Let's find the biaxial strain in the (0001) plane at which the maximum zone-centre phonon frequency without LO shift of Si (P6_3/mmc) hits 429.13 cm⁻¹, within 1.00 cm⁻¹. We use MACE with MACE-MPA-0 for each run. The settings we can run are -2.25, -1.5, -0.75 and 0 %, and those are the only ones available to us.

The first run is at -2.25 %, and it gives 447.70 cm⁻¹. Since the first run sat at one end of the range and its value was already too high, there is only one direction left to go. So we move to -1.5 %, which gives 437.97 cm⁻¹.

From the last two runs, a linear estimate says about -0.82 %. We go to -0.75 %, as close as we can get, and the result is 428.78 cm⁻¹. That falls within the tolerance, so we are done.